For ZrIn2PbO6 (R32), we look for the pressure that gives a density of 7.660 g/cm³, to within 0.020 g/cm³. Each run is a PBE calculation in GPAW. The choice is restricted to 0, 1.5, 3 and 4.5 GPa, since these are the only settings at which a run can be made.

Starting at 0 GPa, we find 7.426 g/cm³. So far the value is too low. Physics gives a clear hint here: pressure raises the density. Following that hint, we move to 1.5 GPa and obtain 7.522 g/cm³.

The last two points, joined by a straight line, reach the target at about 3.7 GPa. At 3 GPa, the nearest setting, the result is 7.614 g/cm³. The result has moved towards the target without reaching it, so we go further, to 4.5 GPa, and find 7.702 g/cm³. The target of 7.660 g/cm³ lies between the results for 3 GPa and 4.5 GPa, two neighbouring settings, but neither result is within the tolerance. The closer of the two is 4.5 GPa, with 7.702 g/cm³. A straight line between the two results reaches the target at about 3.8 GPa.